Screening crystals of two elements by maximum zone-centre phonon frequency without LO shift

Which of 12 crystals of two elements has a maximum zone-centre phonon frequency without LO shift of 267.15 cm⁻¹, within 20.00 cm⁻¹? We calculate the maximum zone-centre phonon frequency without LO shift for one candidate at a time, with PBEsol in GPAW.

For all candidates the mean atomic mass is known in advance. Here it is:

\begin{tabular}{lrr}
\hline
candidate & structure & mean atomic mass (u) \\
\hline
Si5Sn3 & Cmm2 & 62.1 \\
SiC2 & P3m1 & 17.4 \\
WN & wurtzite & 98.9 \\
TaW2 & P-3m1 & 182.9 \\
V3Mo & P4/mmm & 62.2 \\
PtGe4 & P4/nbm & 97.1 \\
Si5Ge & P-3m1 & 35.5 \\
CdS & NiAs type & 72.2 \\
CaSn & Cmcm & 79.4 \\
AlCu & Fd-3m & 45.3 \\
SnO2 & P3\_221 & 50.2 \\
Si3Pb & P-4m2 & 72.9 \\
\hline
\end{tabular}

Earlier results for crystals of two elements show that those with a higher mean atomic mass mostly have a lower maximum zone-centre phonon frequency without LO shift. We use this to guide the choice. First we calculate Si5Ge. We get 502.64 cm⁻¹. This is too high. So we pick a crystal with a higher mean atomic mass: CdS, with 72.2 u. It gives 264.88 cm⁻¹. This crystal meets the target. No further calculation is needed.